Among 10 crystals that contain copper, we looked for a volume per atom of 21.0 Å³ to within 0.4 Å³, calculating one candidate at a time with MACE-MPA-0 in MACE 0.3.16.

For each candidate, the mean atomic mass was known beforehand:

```
candidate   structure  mean atomic mass (u)
CoCuP4            P-1                  41.1
CsTiCuN2        P-4m2                  54.5
Ga3CuP2S2       P-4m2                  49.8
CuPb2N2        I4/mmm                 101.2
Al5Cu           P-3m1                  33.1
In4CuAg          I422                 105.1
AlInCu2Se4      P-3m1                  73.1
TiAl2Cu        P4/mmm                  41.3
Ca2CuSbO4      P4/mmm                  41.2
CdCu2SiTe4      I-42m                  97.2
```

We used a trend from earlier results for crystals that contain copper: those with a higher mean atomic mass mostly have a larger volume per atom.

A first calculation for CdCu2SiTe4 gave 29.1 Å³.

The value was above the target. We moved to a lower mean atomic mass and took CsTiCuN2 (54.5 u), which gave 18.4 Å³.

A linear estimate gave about 64.9 u for the mean atomic mass. The closest candidate left was AlInCu2Se4, with 73.1 u, and it came out at 24.8 Å³.

Between 54.5 u and 73.1 u was where the mean atomic mass of the wanted crystal should have been, according to the search rule and the results collected. When the search ended, no candidate left untried had a mean atomic mass in that range. The result nearest to it came from CsTiCuN2, at 18.4 Å³.